## Search for the share of Ca replaced by Pb that gives CaF2 (fluorite) a target volume per atom

At which share of Ca replaced by Pb does CaF2 (fluorite) have a volume per atom of 14.19 Å³? A deviation of up to 0.20 Å³ is accepted. The search uses HSE06 calculations run in the unnamed plane-wave code. Runs are possible only at the following settings: 0, 25, 50, 75 and 100 %.

A first run at 50 % gives 15.57 Å³. The value is too high. A single run cannot show the direction. So a second run is made at 0 %, giving 13.62 Å³. A straight line through the last two runs reaches the target at about 15 %. The nearest available setting is 25 %. It gives 14.62 Å³. The settings 0 % and 25 % are neighbours in the range. The target of 14.19 Å³ lies between their results. Neither result is within the tolerance. The closer one is 25 %, with 14.62 Å³. A straight line between the two results reaches the target at about 14 %.